## Selecting from crystals of four elements by minimum direct gap

Which of 11 crystals of four elements reaches a minimum direct gap of 2.19 eV, within 0.07 eV? To answer this, the minimum direct gap is computed with GLLB-SC in GPAW for one candidate at a time. The structures used here were relaxed beforehand with rVV10, a separate method from the one used for the properties. The mean atomic mass of every candidate is already known and is listed in the table below.

| candidate | mean atomic mass (u) |
|---|---|
| GeSnBi4Se8 (C2/m) | 118.50 |
| GeSnSeS (Pm) | 75.59 |
| GaB3P2N2 (Pmm2) | 24.01 |
| GeBi2Sb2Se7 (P3m1) | 107.24 |
| WMoTe3S (P3m1) | 115.77 |
| GePbI2Br2 (P2/m) | 115.57 |
| HfTiGe2Te8 (Cm) | 116.03 |
| Ge4Sn4Te9S3 (P1) | 100.50 |
| Ge3SnTeSe3 (Pm) | 87.64 |
| In3GeSbSe7 (P3m1) | 90.97 |
| GeBi3SbTe7 (P3m1) | 142.88 |

In earlier results for crystals of four elements, crystals whose mean atomic mass is higher mostly have a minimum direct gap that is smaller, which serves as a guide for the selection.

The search starts with HfTiGe2Te8, and the calculation gives 0.55 eV.

Since the result lies below the target, a crystal with a lower mean atomic mass is taken next: Ge3SnTeSe3, at 87.64 u, which gives 0.92 eV.

With the last result too low, GaB3P2N2 is chosen next for its lower mean atomic mass of 24.01 u. Its calculation gives 2.22 eV.

With this value the crystal meets the requirement, and no further candidates need to be calculated.